Question: which of 8 crystals that contain indium has an effective hole mass of 0.840 mₑ, within 0.030 mₑ? The effective hole mass is calculated with LDA in GPAW, one candidate at a time. Known minimum direct gap, taken from earlier calculations, per candidate:

| candidate | minimum direct gap (eV) |
|---|---|
| CsInO2 (P6_3/mmc) | 2.3 |
| GaInSeS (P6_3mc) | 0.8 |
| AlGa6InAs8 (I-42m) | 0.5 |
| Al3InSb4 (P-4m2) | 1.1 |
| InP (zinc blende) | 0.6 |
| AlInO3 (R-3c) | 2.3 |
| GaInS3 (Cm) | 1.2 |
| AlInP2 (R3m) | 1.6 |

Trend for crystals that contain indium: larger minimum direct gap, mostly larger effective hole mass. Used to guide the search.

1. Run 1 is InP. Its effective hole mass comes out as 0.116 mₑ.
2. That is too low. So the next candidate has a larger minimum direct gap: AlInP2, with 1.6 eV. It gives 0.249 mₑ.
3. Below the target. A larger minimum direct gap is needed, so CsInO2 comes next, with 2.3 eV. Its result is 0.851 mₑ.

This is the crystal searched for. The search ends.